## Search among crystals of space group P-3m1 for a given band gap

This search looks for a band gap of 1.0 eV, within 0.2 eV, among 10 crystals of space group P-3m1. Each candidate is calculated in turn, using PBE in VASP 6.6.1.

Earlier calculations give the formation energy of every candidate. The values are listed below.

```
candidate   formation energy (eV/atom)
Hf4Mo2BN                        −0.349
Mg3As2                          −0.612
Rb3BrCl2                        −1.864
BaMg2P2                         −0.948
MnCrSb2                          0.034
CoNi7Si4                        −0.490
Cr2NiO3                         −1.051
Ba2MgF6                         −3.599
Ba3Nb2CdO9                      −2.691
CaLa2Hf                          0.206
```

For crystals of space group P-3m1, earlier results link the two properties. Those with a higher formation energy mostly have a smaller band gap. The next candidate is chosen on this basis.

We start with Ba3Nb2CdO9. It gives 3.0 eV. Above the target, so we move to a higher formation energy. Rb3BrCl2 has −1.864 eV/atom and gives 4.4 eV. Against the rule of thumb, Rb3BrCl2 moved away from the target. Other factors than formation energy matter too. We go on. To come down, the search turns to a higher formation energy: CaLa2Hf (formation energy 0.206 eV/atom) yields 0.0 eV. A linear estimate from the last two results gives a formation energy of about −0.264 eV/atom. The closest remaining candidate is Hf4Mo2BN, at −0.349 eV/atom. The result is 0.0 eV. This falls short. The next candidate, BaMg2P2, has a lower formation energy of −0.948 eV/atom. Its result is 1.1 eV. This is the crystal the search looked for.